Finding a target effective hole mass among crystals that contain nitrogen

Question: which of 10 crystals that contain nitrogen has an effective hole mass of 1.0 mₑ, within 0.1 mₑ? Method: WC in SIESTA 5.4.2, one candidate per run. PBEsol was used for the preceding structure relaxation. For each candidate, the band gap is known from earlier calculations. The values follow.

```
candidate   structure  band gap (eV)
Sc3Ga2N5         C2/m          1.057
Y2ScInN4          R3m          0.759
YSc3InN5          R3m          0.460
Si2GeSn3N8       Imm2          0.851
YScAlN3          Imm2          0.443
ScAl6InN8          Cm          2.652
Sc3AlGaBN6         Cm          1.865
Sc3InN4          R-3m          0.591
BN           wurtzite          5.136
ScGaN2           R-3m          1.366
```

Within crystals that contain nitrogen, the effective hole mass is mostly larger where the band gap is larger. Earlier results show this trend. It guides which candidate comes next. The first candidate is Sc3Ga2N5. Its effective hole mass comes out at 0.5 mₑ. This is too low. A crystal with a larger band gap is next: ScAl6InN8, with 2.652 eV. It gives 2.1 mₑ. Linear estimate from the last two results: band gap of about 1.555 eV. Nearest remaining candidate: ScGaN2, at 1.366 eV. Result: 0.6 mₑ. By a straight line through the last two results, the target lies at a band gap of about 1.709 eV. Among those not yet calculated, Sc3AlGaBN6 is closest, with 1.865 eV. Its result is 0.7 mₑ. Search closed without a match after four runs. The results so far and the search rule put the wanted band gap between 1.865 eV and 2.652 eV. No untried candidate has a band gap in that interval. The closest result was that of Sc3AlGaBN6, at 0.7 mₑ.